Which of 9 crystals that contain oxygen has a band gap of 6.74 eV, within 0.20 eV? The band gap is calculated for one candidate at a time with r2SCAN+D4 in the unnamed plane-wave code. The mean atomic mass of each candidate is already known:

| candidate | structure | mean atomic mass (u) |
|---|---|---|
| BHO2 | P2_1/c | 11 |
| PbZrO3 | Pm-3m | 69 |
| Sb2O3 | Fd-3m | 58 |
| Al2O3 | C2/m | 20 |
| Ag2O | Pn-3m | 77 |
| SiO2 | C2/c | 20 |
| MgO | CsCl type | 20 |
| CdAl2O4 | spinel | 33 |
| Ga2O3 | corundum | 37 |

Earlier results for crystals that contain oxygen show that those with a higher mean atomic mass mostly have a smaller band gap. This guides the choice.

The search starts with CdAl2O4, which yields 3.46 eV. The value is too low. Moving to a lower mean atomic mass, we take BHO2, whose mean atomic mass is 11 u, and obtain 7.21 eV. Since the value exceeds the target, we pick SiO2, with a higher mean atomic mass of 20 u. Its result is 6.69 eV. The result meets the target, so this crystal ends the search.